**Selection among crystals of space group Pm by density**

This search looks for a crystal with a density of 6.767 g/cm³, within 0.200 g/cm³, among 14 crystals of space group Pm. Each candidate is calculated separately with PBEsol as implemented in VASP. For each candidate, the mean atomic mass is known in advance. The values are as follows.

```json
[
  {"candidate": "CsI", "mean atomic mass (u)": 130},
  {"candidate": "Ga3InN4", "mean atomic mass (u)": 48},
  {"candidate": "Be16H", "mean atomic mass (u)": 9},
  {"candidate": "GaIn3N4", "mean atomic mass (u)": 59},
  {"candidate": "Mg3SnSe4", "mean atomic mass (u)": 63},
  {"candidate": "HfC", "mean atomic mass (u)": 95},
  {"candidate": "Ga3AlN4", "mean atomic mass (u)": 37},
  {"candidate": "Al3InN4", "mean atomic mass (u)": 31},
  {"candidate": "TiSi", "mean atomic mass (u)": 38},
  {"candidate": "K2AuH3", "mean atomic mass (u)": 46},
  {"candidate": "MgGaF5", "mean atomic mass (u)": 27},
  {"candidate": "GaAl3N4", "mean atomic mass (u)": 26},
  {"candidate": "K16H", "mean atomic mass (u)": 37},
  {"candidate": "Sr", "mean atomic mass (u)": 88}
]
```

Within crystals of space group Pm, earlier results associate a higher mean atomic mass mostly with a higher density, which guides the choice.

The search begins with Ga3InN4, which gives 6.403 g/cm³.

This is below the target, so a crystal with a higher mean atomic mass is taken next: GaIn3N4, with a mean atomic mass of 59 u. It gives 6.783 g/cm³.

This meets the target within the tolerance, and the crystal sought is thus identified.